# Screening cadmium-doped crystals for a given substitution energy

I search 12 cadmium-doped crystals for a substitution energy of -0.817 eV ± 0.200 eV, calculating one candidate after another with PBEsol in VASP.

I start from the distances to the site's neighbours of the candidates, which earlier calculations provide:

```
candidate,crystal structure,defect,mean distance to neighbours (Å)
Al2GaInO6,R3,"Cd-doped, cell of 40 atoms",2.2331
LiInO,P4/mmm,"Cd-doped, −1.5% biaxial strain in the (001) plane, cell of 24 atoms",2.3594
Al3In2AsP4,Imm2,"Cd-doped, cell of 30 atoms",2.5438
In3SbAs2,Cm,"Cd-doped, cell of 24 atoms",2.6578
Au5Sb,R32,"Cd-doped, cell of 24 atoms",2.9123
Ga2HgTe4,I-4,"Cd-doped, cell of 35 atoms",2.7881
Ti3Sn,P6_3/mmc,"Cd-doped, cell of 24 atoms",2.9128
MgZn3Se2S2,P3m1,"Cd-doped, cell of 32 atoms",2.5789
Li,hcp,"Cd-doped, cell of 48 atoms",2.9573
In2O3,Ia-3,"Cd-doped, cell of 40 atoms",2.2594
Al3InSb3As,R3m,"Cd-doped, cell of 32 atoms",2.7347
YAlO3,Imma,"Cd-doped, cell of 40 atoms",2.3368
```

For cadmium-doped crystals, earlier results show distance to the site's neighbours and substitution energy mostly moving in opposite directions: a larger distance to the site's neighbours usually means a lower substitution energy. I pick candidates accordingly. First, Cd-doped Ti3Sn: 1.376 eV. Too high. I pick Cd-doped Li, with a larger distance to the site's neighbours of 2.9573 Å, and get -0.703 eV. Cd-doped Li meets the target with -0.703 eV, after two runs.